### Finding the pressure that gave NaCl (rock salt) a set density

Task: find the pressure at which the density of NaCl (rock salt) reached 2.57 g/cm³, within 0.02 g/cm³. Calculations were run with PET-MAD-S 1.6 in UPET 0.3.1. Runs were possible only at 0, 2, 4, 6 and 8 GPa.

The series began at 2 GPa, with a result of 2.35 g/cm³. So far the result was too low. It is known that pressure raises the density. On that basis 6 GPa was chosen next. It gave 2.57 g/cm³. This result was close enough to the target of 2.57 g/cm³, within the tolerance, and the search was finished.